Setting the lattice parameter b of MgTi2O5 (Cmcm) by adjusting the share of Ti replaced by Zr

At what share of Ti replaced by Zr does MgTi2O5 (Cmcm) reach a lattice parameter b of 10.35 Å, to within 0.03 Å? Calculations with HSE06 in the unnamed code answer this. We can run calculations at 0, 25, 50, 75 and 100 % and at no other settings.

The search begins with a run at 25 %, giving 9.87 Å. This is below the target. With only one point, the direction is not yet clear, so we try 50 % next, which gives 10.03 Å. From a straight line through the last two runs, the target should lie near 100 %. A run at 100 %, the nearest setting on offer, gives 10.35 Å. That is within the tolerance, and the search is complete.